## Search over strain along [001] under uniaxial stress for the Fermi velocity of Al2NiCu (P4/mmm)

Question: at which strain along [001] under uniaxial stress does the Fermi velocity of Al2NiCu (P4/mmm) reach 9.165 ×10⁵ m/s, within 0.006 ×10⁵ m/s? The answer is obtained from PBE calculations in Quantum ESPRESSO. Calculations are available only at 0, +1, +2 and +3 %.

An initial calculation at 0 % gives 9.215 ×10⁵ m/s. Run 1 was placed at a boundary setting and returned a value above the target. All remaining candidates lie on one side of it. The next run, at +2 %, returned 9.127 ×10⁵ m/s. By a linear estimate from the two latest runs, the target lies at about +1.1 %. The run is made at +1 %, the nearest possible setting, and gives 9.162 ×10⁵ m/s. This satisfies the tolerance for the target value 9.165 ×10⁵ m/s, and the search ends after three runs.